Search among 12 crystals that contain selenium for a maximum zone-centre phonon frequency without LO shift of 212.53 cm⁻¹ within 4.00 cm⁻¹, calculating one candidate at a time with rVV10 in the unnamed plane-wave code. Earlier calculations give the volume per atom of each candidate:

```
candidate  structure  volume per atom (Å³)
In2SeS           R3m                 28.89
Zr4Te7Se        P3m1                 31.09
InSbSe3          R3m                 27.36
GePbSe3         P3m1                 26.17
WSe2             R3m                 21.38
Ga4TeSeS2       P3m1                 25.41
WMoTe2Se2      P-6m2                 23.85
HgSe          P3_221                 27.56
InSe        P6_3/mmc                 30.89
In2TeSe          R3m                 33.73
Ti3SeS5           R3                 20.10
AgPbSeBr      P4/nmm                 37.56
```

For crystals that contain selenium, earlier results link a larger volume per atom mostly to a lower maximum zone-centre phonon frequency without LO shift, which guides the next choice. Beginning with AgPbSeBr, the result is 165.94 cm⁻¹. That is too low, so the next candidate has a smaller volume per atom: In2TeSe, with 33.73 Å³. It gives 196.85 cm⁻¹. Linear estimate from the last two results: volume per atom about 31.79 Å³. Closest remaining is Zr4Te7Se, at 31.09 Å³, giving 214.08 cm⁻¹. It is within tolerance, so this is the crystal sought.